For SiGe (zinc blende), we search for the biaxial strain in the (001) plane that brings the volume per atom to 21.67 Å³, allowing a deviation of 0.03 Å³. All runs use PBE in CP2K. Only the following settings are available for runs: -2.25, -1.5, -0.75 and 0 %.

The first run, at 0 %, gives 22.10 Å³. Here stretching a crystal usually gives it more volume. With the value so far too high, that places the next run at -0.75 %, and the result there is 21.89 Å³. From a straight line through the last two points we estimate -1.54 %. The closest setting available is -1.5 %, giving 21.67 Å³. We can stop here: at -1.5 % the value is 21.67 Å³, close enough to the target of 21.67 Å³.